The goal is an elastic constant C11 of 315.90 GPa, within 2.00 GPa, for MgO (rock salt). The setting to adjust is the pressure, and each run uses PBEsol in VASP. For this exercise, the available settings are limited to 0, 1.5, 3 and 4.5 GPa.

Starting at 0 GPa, the result is 300.14 GPa. Since the starting setting was an extreme one and its result came out too low, the search can only move in one direction. Trying 3 GPa gives 329.74 GPa.

Drawing a straight line through the last two results gives an estimate of about 1.6 GPa. We run at 1.5 GPa, the nearest available setting, and get 316.21 GPa. This result lies within the tolerance, and the search ends here.

For reference, here are the runs just described, listed in the order in which they were done.

```
pressure (GPa)  C11 (GPa)
0                  300.14
3                  329.74
1.5                316.21
```